Task: find, among 9 crystals of space group R-3m, a crystal whose maximum zone-centre phonon frequency without LO shift is 189.68 cm⁻¹ (tolerance 10.00 cm⁻¹). Method: PBEsol, program: unnamed code, one candidate per run. For each candidate, the volume per atom is already available from previous calculations:

| candidate | volume per atom (Å³) |
|---|---|
| Na4HgSb2 | 33.2 |
| TiTaAl2Ru4 | 14.0 |
| NiAgO2 | 11.1 |
| Mg2Ni3B | 11.4 |
| Sc3GaN4 | 10.7 |
| NiPdO2 | 10.4 |
| InCu3O2 | 15.4 |
| CdCoO2 | 10.9 |
| InAgO2 | 14.6 |

Among crystals of space group R-3m, a larger volume per atom has mostly gone with a lower maximum zone-centre phonon frequency without LO shift in earlier results. The search uses this as a guide.

The first candidate is NiAgO2. Its maximum zone-centre phonon frequency without LO shift comes out at 564.02 cm⁻¹. To lower the result, Na4HgSb2 is taken next, with a larger volume per atom of 33.2 Å³. It gives 189.25 cm⁻¹. The tolerance is met, and the search ends with this crystal.